Finding the biaxial strain in the (100) plane at which Zn3CdSe2S2 (Cmm2) reaches a target density

For Zn3CdSe2S2 (Cmm2), the biaxial strain in the (100) plane is sought at which the density comes to 4.664 g/cm³, with a tolerance of 0.007 g/cm³. Each run is a PBE calculation in GPAW 26.7.0. Calculations are available only at 0, +0.8, +1.6 and +2.4 %.

The search starts at 0 %, where the result is 4.754 g/cm³. So far the value is too high. It is known that stretching a crystal usually lowers its density. The next run accordingly used +1.6 % and obtained 4.661 g/cm³. With this result inside the tolerance, the search is complete. The runs, interpolated, suggest that exactly 4.664 g/cm³ corresponds to about +1.548 %.